Adjustment of thickness of a film with (110) faces toward a set band gap for ZnSe (zinc blende)

The aim was to find the thickness of a film with (110) faces at which the band gap of ZnSe (zinc blende) reached 1.907 eV, within 0.020 eV. Calculations with PBE in VASP were used. Runs were possible only at 6.1, 10.1, 14.2 and 18.3 Å.

Run 1 was made at 14.2 Å and gave 1.580 eV. The value was below the target. With a single run the direction was unknown, so a second run followed at 6.1 Å, giving 1.912 eV. The tolerance was met at this point, and the search for 1.907 eV was complete.